Reaching a set minimum direct gap in AlN (zinc blende) by changing the biaxial strain in the plane normal to [001]

The question is at which biaxial strain in the plane normal to [001] the minimum direct gap of AlN (zinc blende) reaches 4.87 eV, within 0.01 eV. We answer it with r2SCAN calculations in the unnamed code. Only -3, -2.5, -2, -1.5, -1, -0.5 and 0 % are possible settings for a run here.

Starting from 0 %, we obtain 4.84 eV. The first run used a setting at the end of the range. Its result was too low. Only settings on one side remain. The next run uses -1.5 %. It gives 4.93 eV. Drawing a line through the last two points puts the target near -0.50 %. We take -0.5 %, the closest option, and get 4.87 eV. That is within the tolerance, so the search stops here.